### Searching among crystals with the Heusler structure for a given lattice parameter a

Among 9 crystals with the Heusler structure, one is sought whose lattice parameter a equals 6.1382 Å to within 0.0700 Å. Candidates are calculated one by one with PBEsol in VASP.

The table gives the known mean atomic mass for every candidate.

```json
[
  {"candidate": "MnRu2Sn", "mean atomic mass (u)": 94},
  {"candidate": "CaLaCd2", "mean atomic mass (u)": 101},
  {"candidate": "MnPd2Sb", "mean atomic mass (u)": 97},
  {"candidate": "TiTaNb2", "mean atomic mass (u)": 104},
  {"candidate": "CsK2Bi", "mean atomic mass (u)": 105},
  {"candidate": "NbMn2Al", "mean atomic mass (u)": 57},
  {"candidate": "TaAlRu2", "mean atomic mass (u)": 103},
  {"candidate": "Ti2AlMo", "mean atomic mass (u)": 55},
  {"candidate": "MnGaFe2", "mean atomic mass (u)": 59}
]
```

Earlier results for crystals with the Heusler structure show that those with a higher mean atomic mass mostly have a larger lattice parameter a. This guides the choice. For the first candidate, CsK2Bi, the calculated lattice parameter a is 8.7034 Å. A value above the target calls for a lower mean atomic mass. The choice is MnGaFe2, whose mean atomic mass is 59 u, and its result is 3.9673 Å. This is too low, so a crystal with a higher mean atomic mass is next: MnPd2Sb, with 97 u. It gives 6.3661 Å. A straight line through the last two results puts the target at a mean atomic mass of about 93 u. Of the remaining candidates, MnRu2Sn is nearest, with 94 u. It gives 6.1509 Å. This crystal is the one sought, and the search ends.